The pressure is adjusted until the lattice parameter c of Mg3Zn2O5 (I4/mmm) lies within 0.030 Å of 20.887 Å. Each run uses rigid-ion Morse as implemented in LAMMPS. Each calculation must use one of the settings 0, 5, 10 and 20 GPa. Settings outside this list are not available.

A first calculation is made at 0 GPa. It yields 21.053 Å. It is known that pressure usually shortens the lattice parameters. With the current value too high, this fixes the side on which the next setting lies. The run at 5 GPa gave 20.870 Å. This value is within the tolerance. The search ends after two runs.